A numerical search through films that contain magnesium for a wanted surface energy

Using SIESTA with PBE, I determine which of 11 films that contain magnesium has a surface energy of 0.549 J/m², to within 0.080 J/m², by calculating one candidate after another. Earlier calculations give the following mean nearest-neighbour distance for the candidates.

| candidate | crystal structure | film | mean nearest-neighbour distance (Å) |
|---|---|---|---|
| Mg2Zn(001) | C2/c | 12.5 Å | 2.92 |
| Mg3Au(0001) | P6_3/mmc | 4.3 Å | 2.80 |
| MgZn2CdO4(010) | Amm2 | 12.0 Å | 1.98 |
| CaMg2Bi2(11-20) | P-3m1 | 4.7 Å | 2.99 |
| MgZn4S5(11-20) | R3m | 5.8 Å | 2.33 |
| MgSnAs2(11-20) | R3m | 4.3 Å | 2.58 |
| MgAu(110) | CsCl type | 4.6 Å | 2.84 |
| MgZn3O4(010) | Amm2 | 11.9 Å | 1.94 |
| MgO(001) | rock salt | 8.5 Å | 2.13 |
| Mg3Sc(111) | Cu3Au type | 5.2 Å | 2.99 |
| MgS(10-10) | P6_3mc | 10.5 Å | 2.40 |

I guide the choice by a trend seen in earlier results for films that contain magnesium: those with a larger mean nearest-neighbour distance mostly have a lower surface energy.

I begin with MgZn2CdO4(010) and obtain a surface energy of 2.419 J/m². Since the result exceeds the target, I choose Mg2Zn(001), with a larger mean nearest-neighbour distance of 2.92 Å. It yields 0.702 J/m². The value is above the target. I move to CaMg2Bi2(11-20), whose mean nearest-neighbour distance is larger (2.99 Å), and obtain 0.495 J/m². This crystal is the one I was looking for, so the search ends here.